For TaMoSeS3 (P3m1), the density depends on the biaxial strain in the (0001) plane. We look for the setting that gives 6.497 g/cm³, within 0.008 g/cm³, using r2SCAN+D3(BJ) in GPAW. The available settings are limited to -0.5, 0, +0.5 and +1 %. Other settings cannot be computed.

A first calculation at +1 % gives 6.395 g/cm³. Here the result is too low. Since stretching a crystal usually lowers its density, we can tell where to look rather than guess. The next run uses +0.5 %, and it yields 6.449 g/cm³. The last two runs define a straight line. It meets the target at about +0.06 %, so we take the nearest setting, 0 %. The result is 6.498 g/cm³. This meets the target of 6.497 g/cm³ within the tolerance. The search took three runs.